Finding a crystal among crystals that contain cobalt that has the wanted net spin moment per atom

To find a net spin moment per atom of 0.5 μB within 0.1 μB among 8 crystals that contain cobalt, we calculated the candidates one at a time with OFR2 in VASP 6.6.1.

The table below lists the mean nearest-neighbour distance of each candidate, as found in earlier calculations.

```
candidate  structure  mean nearest-neighbour distance (Å)
CoPt7          Fm-3m                                 2.75
MnInCo2      Heusler                                 2.55
CoPt          P4/mmm                                 2.63
Co7Pt          Fm-3m                                 2.50
MnFe2Co       P4/mmm                                 2.42
FeCo       CsCl type                                 2.43
MnCo2Pb      Heusler                                 2.60
MnCo2Sn      Heusler                                 2.56
```

In earlier results for crystals that contain cobalt, the ones with a larger mean nearest-neighbour distance have mostly had a smaller net spin moment per atom. We use this to pick the next candidate.

1. A first calculation for MnInCo2 gives a net spin moment per atom of 1.1 μB.
2. The result is above the target, so the next candidate should have a larger mean nearest-neighbour distance. CoPt, with 2.63 Å, comes out at 1.1 μB.
3. Too high. We move to a larger mean nearest-neighbour distance and try CoPt7 (2.75 Å), which gives 0.5 μB.

That matches the target of 0.5 μB, so the search ends here.